To find the biaxial strain in the (001) plane at which the Drude plasma energy of Al2Au (antifluorite) comes to 7.617 eV within 0.008 eV, we ran r2SCAN calculations in the unnamed plane-wave code. Only the settings -1, 0, +1 and +2 % were available for the runs.

At 0 %, the first calculation gave 7.731 eV. Because the value was too high and one run gave no direction, we made a second run at +1 %. It came out at 7.717 eV. The change was in the right direction and not large enough, so the next run went further, to +2 %, giving 7.612 eV. That result met the target of 7.617 eV, and no further runs were made. Exactly 7.617 eV would lie at about +1.95 %, interpolated between the runs.